# Finding the right strain along [010] under uniaxial stress for a target minimum direct gap in AlGaO3 (Cm)

For AlGaO3 (Cm), I searched for the strain along [010] under uniaxial stress that sets its minimum direct gap to 2.862 eV, within 0.007 eV, using LDA in SIESTA. I used crystal structures that had already been relaxed with PBE. I could only run the calculations at -1, 0, +1 and +2 %, so the answer has to come from those settings.

I started at 0 % and got 2.911 eV. Too high, but a single run does not show which way the value moves. A second run at -1 % gives 2.953 eV. The linear estimate from the last two runs is about +1.2 %. The nearest setting I can use is +1 %, which gives 2.866 eV. That is close enough to the target of 2.862 eV, so the search ends after three runs.